This search goes through 9 crystals with the zinc-blende structure until one reaches a band gap of 1.90 eV within 0.07 eV. Calculations use rSCAN in VASP, one candidate at a time. The geometries used here were relaxed with PBEsol in a separate step. For all candidates, the mean atomic mass is known in advance:

```
candidate  mean atomic mass (u)
ZnTe                      96.49
BN                        12.41
ZnSe                      72.18
GaN                       41.87
SiC                       20.05
GaBi                     139.35
AlSb                      74.37
ZnO                       40.69
GaSb                      95.74
```

In earlier results for crystals with the zinc-blende structure, the band gap is mostly smaller where the mean atomic mass is higher. The search relies on this within these crystals. The search begins with GaN, whose band gap is 2.19 eV. Since the value is too high, we choose ZnSe, whose mean atomic mass is higher at 72.18 u. The result is 1.90 eV. This is the crystal the search was looking for.